Target: volume per atom of GaIn2SeS3 (P3m1) equal to 25.294 Å³ within 0.003 Å³, varying strain along [11-20] under uniaxial stress. Method rev-vdW-DF2, code VASP. The setting can only take the values 0, +1.5, +3 and +4.5 %.

Starting at 0 % gives 25.173 Å³. Current result: too low. Stretching a crystal usually gives it more volume, so the correction points one way, and +1.5 % is the next run. It gives 25.209 Å³. A straight line through the last two runs hits the target at about +5.0 %. The nearest available setting is +4.5 %, which gives 25.301 Å³. The target lies between the results at +1.5 % and +4.5 %, so next is +3 %: 25.285 Å³. The target of 25.294 Å³ falls between the results for +3 % and +4.5 %, which are adjacent settings, and both miss it by more than the tolerance. Best available: +4.5 %, giving 25.301 Å³. A straight line between the two reaches the target near +3.8 %.